Target: a volume per atom of 11.06 Å³ ± 0.02 Å³ for TaNbN2 (P-6m2). Parameter varied: biaxial strain in the (11-20) plane. Method: PBE, SIESTA. Calculations can be carried out at the following settings only: 0, +1, +2 and +3 %.

First setting: 0 %. Result: 10.76 Å³. The current result is too low. It is known that stretching a crystal usually gives it more volume, so the search moves to +2 %, where the value is 11.07 Å³. This meets the target of 11.06 Å³ within the tolerance, and the search stops here. Exactly 11.06 Å³ would, by interpolation, correspond to about +1.94 %.